**Finding a crystal with the required density of states near the Fermi level among crystals that contain cadmium**

Find which of 10 crystals that contain cadmium has a density of states near the Fermi level within 0.010 states/eV per atom of 0.488 states/eV per atom. Each candidate is calculated in turn, using PBE+D3(BJ) in Quantum ESPRESSO.

We begin with the mean nearest-neighbour distance of each candidate, known from earlier calculations.

```
candidate  structure  mean nearest-neighbour distance (Å)
CdCu2SiO4      P-3m1                                 2.00
CdAu2GeO4      P-3m1                                 2.19
CdTe3N          C2/m                                 2.29
CdGeI2O2        Pmm2                                 2.30
CdO        rock salt                                 2.37
CdSiN2         P-6m2                                 1.95
Cd2SbCl          R3m                                 2.77
CdAg2GeO4      P-3m1                                 2.20
Cd2BiCl          R3m                                 2.83
Cd2Au2O5       P-3m1                                 2.26
```

Earlier results suggest that, for crystals that contain cadmium, a larger mean nearest-neighbour distance usually comes with a lower density of states near the Fermi level, so we choose accordingly.

First, CdCu2SiO4: 0.445 states/eV per atom.

The value is too low. Moving to a smaller mean nearest-neighbour distance, CdSiN2 (1.95 Å) gives 0.481 states/eV per atom.

The result agrees with the target of 0.488 states/eV per atom within the tolerance, so this is the crystal sought.